This section searches 14 crystals of space group F-43m that contain molybdenum for a mean nearest-neighbour distance of 2.46 Å within 0.03 Å, calculating one candidate at a time with r2SCAN in VASP 6.6.1.

The table below gives the known mean atomic mass of every candidate.

```
candidate,mean atomic mass (u)
AlMo4S8,51.33
CsHgMoS4,79.67
Na4WMoO8,35.70
BeMoO4,28.16
KLaMgMoO6,39.43
CsCuMoS4,60.09
CsInMoS4,67.42
TaW2Mo,161.15
BaSrCaMoO6,45.70
TaRuWMo,140.45
NbCo4Mo,70.76
CsAgMoS4,66.42
CsLiMoS4,52.01
Ag4WMoO8,59.95
```

In earlier results for crystals of space group F-43m that contain molybdenum, the mean atomic mass and the mean nearest-neighbour distance mostly rise together, a higher mean atomic mass corresponding to a larger mean nearest-neighbour distance. This trend directs the search.

The first candidate is TaW2Mo, whose mean nearest-neighbour distance comes out as 2.77 Å. Since the value is too high, the search moves to a lower mean atomic mass and takes TaRuWMo (140.45 u), which yields 2.73 Å. Too high a result calls for a lower mean atomic mass. The candidate CsHgMoS4, at 79.67 u, gives 2.60 Å. This is too high, so a crystal with a lower mean atomic mass is taken next: CsAgMoS4, with a mean atomic mass of 66.42 u. It gives 2.54 Å. A straight line through the two latest results reaches the target at a mean atomic mass near 48.75 u. With 51.33 u, AlMo4S8 is the nearest remaining candidate and gives 2.31 Å. The last two results, connected by a straight line, point to a mean atomic mass of about 61.17 u. The next candidate is therefore CsCuMoS4, whose mean atomic mass of 60.09 u is closest. Its result is 2.48 Å. This is the crystal that was looked for, and the search stops here.